# Electron affinity of MgGeN2 (Pna2_1) as a function of thickness of a film with (010) faces

The question is which thickness of a film with (010) faces brings the electron affinity of MgGeN2 (Pna2_1) to 3.428 eV, with a tolerance of 0.008 eV. It is answered with PBEsol calculations in Quantum ESPRESSO 7.5. The available settings are limited to 6.6, 10, 13.3 and 16.6 Å.

The first run, at 16.6 Å, gives 3.265 eV. Starting from an extreme setting gave a value that is too low. That leaves settings on one side only, and the next run, with 10 Å, gives 3.354 eV. The previous step did not go far enough, so 6.6 Å is tried next, with the result 3.429 eV. With this result the target of 3.428 eV is met within the tolerance, after three runs in total.